We have 11 crystals of space group P2_1/c and want one with a mean nearest-neighbour distance of 1.121 Å, give or take 0.070 Å. The mean nearest-neighbour distance is calculated with PBE+D3(BJ), using GPAW, for one crystal at a time. The mean atomic mass of all candidates is known beforehand and is given in the table.

| candidate | mean atomic mass (u) |
|---|---|
| SiS2 | 30.74 |
| CuTe2Br | 99.66 |
| BiTeI | 154.49 |
| TaCl5 | 59.70 |
| SbOF | 52.25 |
| CuTe2Cl | 88.55 |
| CuTe2I | 111.41 |
| SbTeI | 125.42 |
| CuCl2 | 44.82 |
| AlH3O3 | 11.14 |
| InH3O3 | 23.69 |

For crystals of space group P2_1/c, earlier results give a useful rule: the mean atomic mass and the mean nearest-neighbour distance mostly rise together, so a higher mean atomic mass points to a larger mean nearest-neighbour distance. We let this guide the search. We start with CuCl2. Its mean nearest-neighbour distance is 2.317 Å. That is too high, so we turn to a crystal with a lower mean atomic mass: AlH3O3, with 11.14 u. It gives 1.112 Å. This crystal is the one we were looking for, since its result lies within the tolerance of the target.